At what pressure does RuS2 (Pa-3) reach a density of 6.507 g/cm³, within 0.010 g/cm³? I addressed this with a series of PBEsol calculations in SIESTA. Calculations can be carried out only at the following settings: 0, 3, 6 and 9 GPa.

I started the search at 3 GPa, which gave 6.333 g/cm³. The value obtained so far was too low. Since pressure raises the density, I chose 6 GPa as the next setting, which gave 6.425 g/cm³. From a linear estimate through the last two points, the target should lie at roughly 8.7 GPa. I chose 9 GPa as the nearest available setting, which gave 6.508 g/cm³. With this value inside the tolerance, I stopped the search after three runs in total.